Of 15 crystals that contain magnesium, which reaches a band gap of 1.96 eV, within 0.20 eV? Calculations with PW91 in FLEUR answer this, one candidate at a time. All calculations used structures relaxed earlier with PBE. The mean atomic mass of each candidate is already known:

\begin{tabular}{lr}
\hline
candidate & mean atomic mass (u) \\
\hline
LuMg3 (Cu3Au type) & 61.97 \\
Mg6ZnCdSe8 (C2/m) & 59.71 \\
MgCu2 (I4/mmm) & 50.47 \\
MgZn3Se4 (P-43m) & 67.04 \\
La2MgZn (P4/mmm) & 91.88 \\
MgAg2SnSe4 (C2/m) & 84.33 \\
MgGeO3 (R-3) & 28.99 \\
MgZn2Hg2O5 (C2/m) & 63.62 \\
Mg3Hg (P6\_3/mmc) & 68.38 \\
Mg2SiO4 (spinel) & 20.10 \\
Mg2Pb (antifluorite) & 85.27 \\
MgPbTeSe (R3m) & 109.52 \\
Mg2HfGeO6 (R3) & 39.57 \\
MgCdTe2 (R3m) & 97.98 \\
Mg2SnO4 (spinel) & 33.05 \\
\hline
\end{tabular}

Within crystals that contain magnesium, earlier results show mean atomic mass and band gap mostly moving in opposite directions, a higher mean atomic mass with a smaller band gap. This guides the search.

1. MgCdTe2 is calculated first and gives 1.22 eV.
2. The result lies below the target, so Mg2Pb is tried next, as its mean atomic mass is lower (85.27 u). It gives 0.00 eV.
3. Against the rule of thumb, Mg2Pb moved the result away from the target. The mean atomic mass does not decide alone. We are below the target and move to Mg6ZnCdSe8, whose mean atomic mass of 59.71 u is lower. This gives 0.55 eV.
4. The value falls short of the target, so the next candidate has a lower mean atomic mass. Mg2SnO4, at 33.05 u, gives 1.93 eV.

This meets the target within the tolerance, so the search ends here with this crystal.